**Finding the strain along [100] under uniaxial stress that gives Ni4Pt3IrSi8 (Pm) the wanted volume per atom**

Question: which strain along [100] under uniaxial stress brings the volume per atom of Ni4Pt3IrSi8 (Pm) to 13.36 Å³, within 0.01 Å³? We use PBEsol calculations in VASP 6.6.1 to find out. The available settings are -0.8, 0, +0.8 and +1.6 %. No other values can be used.

The first run is at 0 %. It gives 13.34 Å³. With +1.6 % we get 13.43 Å³. We chose this setting because the last value was too low and stretching a crystal usually gives it more volume. Between 0 % and +1.6 % the target must be crossed. So the next run is at +0.8 %. This gives 13.39 Å³. Settings 0 % and +0.8 % sit next to each other. The target 13.36 Å³ falls between their results. Neither is close enough. The nearer one is 0 %, with 13.34 Å³. Drawing a line between them, we reach the target at about +0.32 %.